The question here is which share of Pb replaced by Sn brings the lattice parameter c of Pb3O4 (P4_2/mbc) to 6.4902 Å, within 0.0100 Å. I ran PBEsol in VASP 6.6.1 to find it. The available runs cover 0, 16.7, 66.7, 75 and 100 % and nothing in between.

At 100 % the result is 6.2617 Å. My first run used a setting at one end of the available range, and the value came out too low. That left only the settings on one side. I ran 66.7 % next, and it gave 6.5217 Å.

The runs at 66.7 % and 100 % bracket the target. Next is 75 %, between the two: 6.4575 Å. This search has no successful setting. Between the neighbouring settings 66.7 % and 75 % the result passes the target of 6.4902 Å, but neither run lands within the tolerance. I record 66.7 %, at 6.5217 Å, as the closest. A straight line between the two results crosses the target at about 70.8 %.